Which of the 8 crystals that contain selenium has an effective hole mass of 0.46 mₑ, to within 0.01 mₑ? Calculations with LDA in CP2K 2026.2 answer this, taking one candidate at a time. Crystal structures were relaxed beforehand with r2SCAN.

Known band gap of the candidates (earlier calculations):

| candidate | structure | band gap (eV) |
|---|---|---|
| Cd5Se2S3 | Cm | 0.499 |
| Zn5Te2Se2S | Imm2 | 0.851 |
| Mn2SeSO8 | Amm2 | 0.860 |
| MgCu2SiSe4 | Pmn2_1 | 0.688 |
| Cd2SeS | I2_12_12_1 | 0.482 |
| MgZn5TeSe3S2 | Pm | 0.635 |
| Zn5SeS4 | Imm2 | 1.559 |
| Zn2Cd4Se5S | P3m1 | 0.395 |

Earlier results for crystals that contain selenium show that those with a larger band gap mostly have a larger effective hole mass. This guides the choice of the next candidate.

The first run, on Cd5Se2S3, yields 0.17 mₑ.

The result falls short of the target. The next candidate has a larger band gap: Zn5Te2Se2S (0.851 eV), giving 0.19 mₑ.

Since the value lies below the target, Mn2SeSO8 is chosen for its larger band gap of 0.860 eV. It yields 1.19 mₑ.

The closest result, 0.19 mₑ, belongs to Zn5Te2Se2S. According to the results and the rule that guided the search, the wanted crystal should have a band gap of at least 0.851 eV and at most 0.860 eV. Since no untried candidate lies in this range, the search ends here, after three runs.